At what biaxial strain in the (0001) plane is the volume per atom of MgZn3Te2Se2 (P3m1) equal to 28.179 Å³, within 0.050 Å³? We answer with PET-OMat-S runs in UPET 0.3.1. Runs are possible only at 0, +0.8, +1.6 and +2.4 %.

A first run at 0 % yields 27.580 Å³. So far the result is too low, and stretching a crystal usually gives it more volume. This points to +0.8 %, which gives 27.892 Å³. Drawing a straight line through the last two points puts the target near +1.54 %. We run the nearest setting, +1.6 %, and get 28.196 Å³. The result meets the target 28.179 Å³ within the tolerance, so no further run is needed.